## Screening crystals that contain zinc by band gap

Goal: find, among 10 crystals that contain zinc, a crystal whose band gap is within 0.070 eV of 0.819 eV. The band gap of each candidate is calculated separately with TPSS in VASP. Earlier calculations already provide the formation energy for each candidate. These values are:

| candidate | formation energy (eV/atom) |
|---|---|
| ZnHgTeSe (R3m) | -0.284 |
| ZnAl4CdO8 (F-43m) | -2.604 |
| SrZnNF (P4/nmm) | -1.550 |
| Zn2SeS (P3m1) | -0.713 |
| ZnSnO3 (R3c) | -1.643 |
| KZn2 (cubic Laves) | 0.216 |
| Zn3CdO4 (I-42m) | -1.302 |
| ZnSe (wurtzite) | -0.676 |
| MgZn3O4 (I-42m) | -1.746 |
| ZnCd3 (Cu3Au type) | 0.065 |

Earlier results for crystals that contain zinc show that those with a higher formation energy mostly have a smaller band gap. This guides the choice of candidates.

1. For MgZn3O4, the first candidate, the band gap comes out at 1.345 eV.
2. That is too high, so a crystal with a higher formation energy comes next: Zn3CdO4, with a formation energy of -1.302 eV/atom. It gives 0.298 eV.
3. A linear estimate from the last two results points to a formation energy near -1.523 eV/atom. The closest remaining candidate is SrZnNF, at -1.550 eV/atom, with 1.304 eV.

After three runs, the search ends without a match. The results and the guiding rule place the required formation energy between -1.550 eV/atom and -1.302 eV/atom, but no untried candidate falls in that interval. The nearest value came from SrZnNF, with 1.304 eV.